**Setting the minimum direct gap of Sc2AlInN4 (Imma) by adjusting the pressure**

The task is to find the pressure at which Sc2AlInN4 (Imma) has a minimum direct gap of 1.023 eV, to within 0.005 eV. The minimum direct gap is calculated with PBE in SIESTA. Only the settings 0, 3, 6 and 9 GPa are available for the runs, so the answer has to be one of these.

The first run, at 0 GPa, gives 1.119 eV. Next comes 3 GPa, which gives 1.091 eV. It is chosen because the first run, made at the extreme setting, gave a value that was too high, so only settings on the opposite side are left to try. A straight line through the last two runs reaches the target at about 10.3 GPa. The nearest available setting is 9 GPa, which gives 1.025 eV. The search is therefore complete after three runs, with the result within the tolerance.

For reference, all runs from this solution are collected here in the order they were carried out.

| pressure (GPa) | minimum direct gap (eV) |
|---|---|
| 0 | 1.119 |
| 3 | 1.091 |
| 9 | 1.025 |